The question was which of 14 crystals that contain tin has a band gap of 4.25 eV, within 0.20 eV. I calculated the band gap one candidate at a time with HSEsol in VASP 6.6.1. For the geometries, I used structures relaxed with PBEsol.

Each candidate's mean atomic mass was known in advance:

| candidate | structure | mean atomic mass (u) |
|---|---|---|
| Sr2TiSnO6 | Fm-3m | 43.8 |
| HfSnSe2S2 | C2 | 86.5 |
| SnO2 | P4_2/mnm | 50.2 |
| Ca2TiSnO6 | Amm2 | 34.3 |
| Si2Ge3Sn | Imm2 | 65.5 |
| Si5GeSn2 | Cmm2 | 56.3 |
| Cs2SnCl6 | Fm-3m | 66.4 |
| SnTe | rock salt | 123.2 |
| Cu2HgSnTe4 | Fmm2 | 119.6 |
| Cd2GeSnP4 | P1 | 67.5 |
| Sr2TiSnO6 | Pmm2 | 43.8 |
| BaSnP2O8 | C2/m | 37.2 |
| BaSn2S3 | Cmcm | 78.5 |
| SiGeSnPbO8 | P2 | 46.2 |

To choose, I relied on what earlier results show for crystals that contain tin: where the mean atomic mass is higher, the band gap is mostly smaller.

I started with BaSn2S3, which gave 0.00 eV. Too low, so I picked Ca2TiSnO6, whose mean atomic mass of 34.3 u is lower. Its result was 4.32 eV. That matches the target of 4.25 eV, so the search among the crystals ended here after two runs.